**Finding the pressure that gives Sr (fcc) the density we want**

The question was at which pressure the density of Sr (fcc) reaches 3.086 g/cm³, within 0.010 g/cm³. I answered it with PBEsol calculations in VASP. Runs are possible at 0, 0.5, 1 and 1.5 GPa and at no setting in between.

First I tried 0 GPa and got 2.809 g/cm³. With the current value too low, and given that pressure raises the density, the sensible next step was 0.5 GPa. It produced 2.909 g/cm³.

Going by a straight line through the last two points, about 1.39 GPa should hit the target. The nearest setting, 1.5 GPa, gave 3.089 g/cm³. Since that falls inside the tolerance, no further runs were needed. In total it took three runs.

In case it helps, the table below has each of these runs, in the order they were made.

```json
[
  {"pressure (GPa)": 0, "density (g/cm³)": 2.809},
  {"pressure (GPa)": 0.5, "density (g/cm³)": 2.909},
  {"pressure (GPa)": 1.5, "density (g/cm³)": 3.089}
]
```